MoTeSe (P6_3mc): reaching a set maximum zone-centre phonon frequency without LO shift by adjusting pressure

I am looking for the pressure at which the maximum zone-centre phonon frequency without LO shift of MoTeSe (P6_3mc) comes to 323.1 cm⁻¹ (within 0.8 cm⁻¹), using rev-vdW-DF2 in VASP. My runs are restricted to 0, 2, 4 and 8 GPa.

My first calculation was at 0 GPa. The result is 315.1 cm⁻¹. First run: extreme setting, value too low. Remaining settings lie on one side. Run at 4 GPa gives 323.3 cm⁻¹. This is within the tolerance, so I stopped the search after two runs.